We have 10 crystals that contain lead. We want one whose volume per atom is 13.591 Å³, give or take 0.600 Å³. Candidates are calculated one by one with LDA in VASP 6.6.1.

For each candidate we already have the mean atomic mass:

```
candidate           structure  mean atomic mass (u)
Cd3PbSe4                   Cm                107.54
PbZrO3       cubic perovskite                 69.28
PbTiO3                    R3m                 60.61
ZrTiPb2O6                I4/m                 64.95
Sn3PbTe2Se2            I4/mmm                122.06
AlCuPbAs2                Pmmm                 89.51
TiNbPb2O6              P4/mmm                 65.12
Ge9Pb                    Imm2                 86.09
Si2PbN4                 I-42d                 45.63
SrCaPb2O6                Imm2                 63.81
```

We use a rule from earlier results for crystals that contain lead. A higher mean atomic mass usually comes with a larger volume per atom. This guides the choice.

We begin with Si2PbN4. It gives 11.649 Å³. The value falls short. We choose PbTiO3 next, since its mean atomic mass, 60.61 u, is higher. It gives 11.947 Å³. Too low. The next candidate should have a higher mean atomic mass. We take TiNbPb2O6 (65.12 u), which gives 12.362 Å³. A higher mean atomic mass should bring the value up. So we try PbZrO3, at 69.28 u. The result is 13.927 Å³. This crystal meets the target of 13.591 Å³. The search is complete.